At which biaxial strain in the (001) plane does the density of NiPt3Si4 (Pm) come to 11.056 g/cm³, within 0.020 g/cm³? Calculations with PET-MAD-S 1.6 in UPET answer the question. For this question, the data set offers runs at -1, 0, +1 and +2 % and nowhere else.

We start at 0 % and obtain 10.945 g/cm³.
The current value is too low, and stretching a crystal usually lowers its density. The search therefore continues with -1 %, where it finds 11.059 g/cm³.
This meets the target. The answer is -1 %, which gives 11.059 g/cm³.
By interpolation, the value would be exactly 11.056 g/cm³ at about -0.97 %.